## Screening crystals that contain gallium for a target band gap

The question is which of 12 crystals that contain gallium has a band gap of 4.2 eV, within 0.1 eV. The band gap is calculated for one candidate at a time, with HSE06+D3(BJ) in the unnamed code. We already have the mean nearest-neighbour distance of each candidate from earlier calculations. The values are as follows.

```
candidate,structure,mean nearest-neighbour distance (Å)
Ga4Se3S,Cm,2.40
Ga2S5,C2/m,2.26
Ga2SeS4,C2/m,2.28
GaInSeS2,Cmc2_1,2.34
GaSe,C2/m,2.43
Ga2Se3S2,Cm,2.37
GaInS3,Cmc2_1,2.32
AlGaO3,Cmc2_1,1.82
Ga4SeS3,Cm,2.33
GaSe,R3m,2.44
AlGa2InO6,Cm,1.86
Ga2SeS,Cm,2.35
```

Earlier results for crystals that contain gallium help here. In them, mean nearest-neighbour distance and band gap mostly move in opposite directions. The choice of candidate follows from this. We start with Ga2SeS4. The calculation gives 2.3 eV. The result is too low. The search moves to a smaller mean nearest-neighbour distance. The next candidate is AlGa2InO6, at 1.86 Å. It yields 4.2 eV. This crystal meets the target within the tolerance. No further candidates are needed.